Strain along [110] under uniaxial stress needed for a given volume per atom in Fe6Ni5Pt (P4/mmm)

The aim is to find the strain along [110] under uniaxial stress at which Fe6Ni5Pt (P4/mmm) has a volume per atom of 11.796 Å³, within 0.010 Å³. Method: PET-OMat-S in UPET. The available settings are -1.6, -0.8, 0, +0.8 and +1.6 %, and no others can be run.

At 0 % the result is 11.730 Å³. The value so far is too low. Since stretching a crystal usually gives it more volume, the next setting is +0.8 %. It gives 11.761 Å³.

The last two results, joined by a straight line, hit the target at about +1.70 %. A run at +1.6 %, the nearest setting, gives 11.791 Å³. This is within the tolerance of the target, so the search ends.